The question here is which pressure brings the static permittivity of BiVO4 (I4_1/amd) to 22.90, with a tolerance of 0.60. The runs were done with PBEsol in VASP. Keep in mind that runs can be done only at 0, 3, 6, 9 and 12 GPa.

The first run, at 0 GPa, gives 35.27. Since the first run already used a setting at the edge of the range and gave too high a value, only one direction is left. The run with 3 GPa gives 28.40. A straight line through the two latest results hits the target at about 5.4 GPa. The closest setting is 6 GPa, with a result of 24.88. From the last two runs, a linear estimate places the target at about 7.7 GPa. At 9 GPa, the nearest available setting, we obtain 22.64. That is within the tolerance, which ends the search after four runs.